## A crystal with a wanted density among crystals of space group P6_3/mmc

The task is to find, among 14 crystals of space group P6_3/mmc, a crystal whose density is 7.274 g/cm³ within 0.300 g/cm³. Each candidate is computed in turn with r2SCAN in the unnamed code. We start from the mean atomic mass, which is known for all candidates:

| candidate | mean atomic mass (u) |
|---|---|
| SrCuN | 55.1 |
| ScOs2 | 141.8 |
| Zr2SN2 | 48.5 |
| AlBiO3 | 56.8 |
| BaO | 76.7 |
| MgAgN | 48.7 |
| YTaN2 | 74.5 |
| Zr4SiC3 | 53.6 |
| KHgAs | 104.9 |
| Nb2SbC | 79.9 |
| Hf4SiC3 | 97.3 |
| Ti2S | 42.6 |
| SrHfO3 | 62.8 |
| Ti4SiC3 | 31.9 |

Earlier results for crystals of space group P6_3/mmc show that those with a higher mean atomic mass mostly have a higher density. This guides the choice of the next candidate.

To start, we take Ti2S, which gives 4.405 g/cm³. As the value falls short of the target, the next candidate should have a higher mean atomic mass. This is YTaN2, at 74.5 u, which gives 10.259 g/cm³. By a straight line through the two latest results, the target lies near a mean atomic mass of 58.2 u. Trying AlBiO3 (56.8 u) gives 7.368 g/cm³. So AlBiO3 is the answer, with 7.368 g/cm³, found after three runs.